Problem: at which pressure does the mean nearest-neighbour distance of GeBiSbTe4 (I-4m2) reach 2.9952 Å, within 0.0030 Å? We answer this with calculations using PBE in VASP. Only the settings 0, 0.5, 1 and 2 GPa are available for the calculations.

A first calculation at 0 GPa yields 3.0489 Å. Physics helps here: pressure usually brings the atoms closer together. The current value is too high. So we move to 1 GPa. Its result is 3.0213 Å.

The linear estimate is 1.95 GPa. Of the available settings, 2 GPa is nearest. It yields 2.9967 Å. This lies within the tolerance, so we are done.